Target: a minimum direct gap of 1.4 eV ± 0.2 eV. Candidates: 12 crystals that contain silicon. Method: revTPSS, VASP, one candidate per run. Geometries were taken from a prior relaxation with r2SCAN. The mean atomic mass of each candidate is already known and is listed below.

| candidate | structure | mean atomic mass (u) |
|---|---|---|
| InAgSi2O6 | I-42m | 37.5 |
| SnSiO4 | P321 | 35.1 |
| ZrSiO4 | P321 | 30.6 |
| SiGeO4 | I-4 | 27.5 |
| Si3Sn3N8 | Pm | 39.5 |
| ZrSiO4 | P2 | 30.6 |
| NbAlSiGeO8 | I-4m2 | 29.0 |
| Zr3Si3N8 | R3 | 33.6 |
| SiGeO4 | Pmmm | 27.5 |
| HfSiO4 | P-42_1m | 45.1 |
| MgSiO3 | R-3 | 20.1 |
| SiO2 | rutile | 20.0 |

Within crystals that contain silicon, the mean atomic mass and the minimum direct gap have so far tended to move in opposite directions, those with a higher mean atomic mass mostly having a smaller minimum direct gap. This informs the selection.

The search starts with SiO2, which gives 5.8 eV. Since the value lies above the target, InAgSi2O6 is chosen for its higher mean atomic mass of 37.5 u. Its result is 1.3 eV. The crystal sought has thus been found, and the search is complete.